The question is at which strain along [0001] under uniaxial stress the minimum direct gap of Al2O3 (R3m) reaches 5.694 eV, within 0.006 eV. Calculations with HSE06@PBE in GPAW provide the answer. All calculations start from geometries that had been relaxed with PBE. Only the settings 0, +0.8, +1.6 and +2.4 % can be examined, as the runs are restricted to these values.

Starting at 0 %, the calculation gives 5.758 eV. With the first run placed at one end of the range of settings and its result too high, the remaining candidates all lay on one side, and the following run, at +0.8 %, gave 5.735 eV. According to a linear estimate from the last two runs, the target lies near +2.23 %. At +2.4 %, the nearest setting available, the calculation yields 5.676 eV. Drawing a straight line through the last two points suggests a setting of about +1.91 %. The calculation at +1.6 %, the nearest possible value, gives 5.706 eV. Between +1.6 % and +2.4 %, two adjacent settings among those available, the result passes through the target of 5.694 eV without either one falling within the tolerance. Of these, +1.6 % is closer, at 5.706 eV, and linear interpolation suggests the target would be met at about +1.92 %.